Runs with MACE-MPA-0 in MACE are used to find the pressure at which In6GeS (P-6m2) reaches a mean nearest-neighbour distance of 2.709 Å. A deviation of up to 0.002 Å is accepted. Runs are possible only at 0, 0.5, 1, 1.5 and 2 GPa.

First run: at 2 GPa, the value is 2.695 Å. So far the result is too low. Since pressure usually brings the atoms closer together, the next run uses 1 GPa. The result is 2.709 Å. This falls within the tolerance of the target value, 2.709 Å. The search ends after two runs.